# Finding a crystal with a target bulk modulus among crystals that contain scandium

Which of 14 crystals that contain scandium has a bulk modulus of 191.67 GPa, within 4.00 GPa? The bulk modulus is computed one candidate at a time with PET-OMat-S in UPET 0.3.1.

Here are the candidates with their volume per atom, taken from earlier calculations:

| candidate | structure | volume per atom (Å³) |
|---|---|---|
| ScTi2N | P6_3/mmc | 15.3 |
| Y3Sc2InN6 | P2/m | 13.5 |
| ScGaInN3 | C2/m | 11.5 |
| ScGaBi2O6 | R3 | 13.3 |
| ScTlAg2S4 | I-4 | 25.4 |
| Y6ScInN8 | R-3m | 14.1 |
| MgSc4NiO8 | F-43m | 12.2 |
| ScHf3Ti4Si8 | Pm | 16.2 |
| Sc6TlSnB2 | Fm-3m | 20.4 |
| Sc4InN5 | Immm | 11.8 |
| ScAl2FeO6 | P-3m1 | 10.3 |
| ScAl3In2N6 | Cm | 13.0 |
| Sc4AlInN6 | Pm | 11.3 |
| Y2Sc5N7 | R-3m | 12.4 |

Among crystals that contain scandium, those with a larger volume per atom have mostly had a lower bulk modulus in earlier results. That guides which candidate to try.

I started with ScAl3In2N6. Its bulk modulus comes out as 152.65 GPa. Fell short. Next, Sc4AlInN6, whose volume per atom is smaller at 11.3 Å³, gives 192.53 GPa. It matches 191.67 GPa, which ends the search after two runs.